### Searching among crystals of space group Cc that contain sulfur for a given effective electron mass

Using PBEsol in VASP, we calculate the effective electron mass of one candidate after another from 9 crystals of space group Cc that contain sulfur until one comes within 0.020 mₑ of 0.195 mₑ. Each candidate's band gap, known from earlier work of this kind, is given in the table that follows.

| candidate | band gap (eV) |
|---|---|
| Cd4SiS6 | 1.43 |
| Na3BSe2S | 2.14 |
| Cd3TeSeS | 0.44 |
| Zn4Te3S | 0.87 |
| In2S3 | 1.55 |
| GaInTeS2 | 1.60 |
| Ag2GeS3 | 0.32 |
| LiNbSO2 | 0.71 |
| Zn4SnS6 | 1.18 |

Earlier results for crystals of space group Cc that contain sulfur show that those with a larger band gap mostly have a larger effective electron mass. This guides the choice of the next candidate.

The first candidate is GaInTeS2, whose effective electron mass comes out as 0.220 mₑ. The result is above the target. We therefore move to a smaller band gap and take In2S3 (1.55 eV), which gives 0.195 mₑ. That matches the target, 0.195 mₑ, and the search ends here.